# The biaxial strain in the (010) plane at which MgHfSi2O7 (C2) attains a prescribed in-plane stress

This section determines, by calculation with r2SCAN+D3(BJ)-ATM in the unnamed code, the biaxial strain in the (010) plane that gives MgHfSi2O7 (C2) an in-plane stress of −6.40 GPa to within 0.60 GPa. At settings other than -2.4, -1.2, +1.2 and +2.4 %, no runs could be done.

A first run is made at +2.4 %. It gives 6.21 GPa. The current result is too high, and more stretching needs more tensile stress. This fixes the side on which the next setting is chosen. At +1.2 % the calculation gives 3.18 GPa. By a linear estimate based on the last two runs, the target lies at about −2.6 %. The next run is therefore at −2.4 %, with the result −6.25 GPa. This result is close enough to the target of −6.40 GPa, so the search stops here, after three runs in total.